Which of 11 crystals of three elements has a density of 4.43 g/cm³, within 0.10 g/cm³? The density is calculated with PBE in the unnamed code, one candidate at a time.

The table below gives the known mean atomic mass of every candidate.

```
candidate  structure  mean atomic mass (u)
Sr3AlN3       P6_3/m                    47
NaNbO3           R3c                    33
Pb6TeSe5        P3m1                   147
Lu3Sc5Se       P-62m                    92
MgZn2O3       P6_3mc                    34
GaIn2N3       Cmc2_1                    57
AlGa5P6         P31m                    47
Al4GaP5         Imm2                    33
ZnCu2Ag      Heusler                    75
Sr2HgSn       I4/mmm                   124
ZrSi3C4         P3m1                    28
```

In crystals of three elements, as earlier calculations show, a higher mean atomic mass mostly coincides with a higher density. The search takes this tendency as its guide. The first candidate is Lu3Sc5Se, whose density comes out as 6.16 g/cm³. Too high, then. Moving to a lower mean atomic mass leads to GaIn2N3 (57 u), for which the calculation returns 6.51 g/cm³. The outcome for GaIn2N3 runs against the rule of thumb and takes the value away from the target. Other factors besides the mean atomic mass must play a part, and the search continues. Since the value is too high, the next candidate should have a lower mean atomic mass. ZrSi3C4, with 28 u, gives 3.90 g/cm³. The target should lie near a mean atomic mass of 34 u, by a straight line through the last two results. MgZn2O3 has 34 u, the nearest value left. The calculation gives 4.58 g/cm³. The last result lies above the target, which points to a crystal with a lower mean atomic mass. NaNbO3, at 33 u, produces 4.40 g/cm³. That matches the target of 4.43 g/cm³, so this crystal is the one being looked for.